## Searching crystals of four elements for a wanted Debye temperature

To find which of 12 crystals of four elements has a Debye temperature of 356.7 K within 6.0 K, we run GFN1-xTB calculations in tblite, one candidate at a time.

Below we list the mean atomic mass, which is already available for all candidates.

| candidate | structure | mean atomic mass (u) |
|---|---|---|
| Al5GaAs2P4 | Cm | 39.9 |
| Al2Ga2SbAs3 | Pm | 67.5 |
| Ga4In2As3P3 | Cm | 68.9 |
| Al3Ga2As4P | Imm2 | 55.1 |
| Si9Ge2PbC12 | P3m1 | 31.2 |
| Si3Ge3SnC | Pmm2 | 54.1 |
| In4BiAsP2 | R3m | 100.6 |
| Al3Ga3SbAs5 | P3m1 | 65.5 |
| Al4As2PN | R3m | 37.8 |
| Al3GaAs3P | R3m | 50.8 |
| Al2GaAs2P | P1 | 50.8 |
| Ga6BiPO14 | R3m | 40.1 |

Earlier results for crystals of four elements show that those with a higher mean atomic mass mostly have a lower Debye temperature, which helps guide the choice here. First up is Ga4In2As3P3, which gives 293.6 K. Since the result is below the target, the next candidate should have a lower mean atomic mass. We pick Al3Ga2As4P (55.1 u), which gives 322.9 K. A linear estimate through the two most recent results gives a mean atomic mass of about 39.2 u. Of the candidates still available, Al5GaAs2P4 lies nearest at 39.9 u, and its result is 403.6 K. The last result is too high, which points to a crystal with a higher mean atomic mass. For Al3GaAs3P, with 50.8 u, we get 337.8 K. The last result is too low, which points to a crystal with a lower mean atomic mass. For Ga6BiPO14, with 40.1 u, we get 354.9 K. The result of 354.9 K for Ga6BiPO14 is close enough to 356.7 K, so we stop here after five runs.